Step by step: choosing the biaxial strain in the (001) plane for a wanted volume per atom in FeP2 (Pnnm)

For FeP2 (Pnnm), we looked for the biaxial strain in the (001) plane at which the volume per atom was 12.290 Å³, give or take 0.060 Å³. We ran LDA in GPAW 26.7.0 at one setting after another. We restricted ourselves to 0, +1.5, +3 and +4.5 %, because no calculations could be carried out at any other setting.

The first run, at 0 %, gave 12.117 Å³. At this point the value was too low. We knew that stretching a crystal usually gives it more volume, so we chose +3 % as the next setting, on the side that this pointed to. It gave 12.693 Å³. Using a linear estimate from the last two runs, we expected the target at about +0.9 %. The run at +1.5 %, the nearest available setting, gave 12.400 Å³. We had run out of settings to try. The two neighbouring settings 0 % and +1.5 % bracketed the target of 12.290 Å³, yet both missed the tolerance. Of the two, +1.5 % came closer, giving 12.400 Å³. A linear estimate between them put the target at roughly +0.9 %.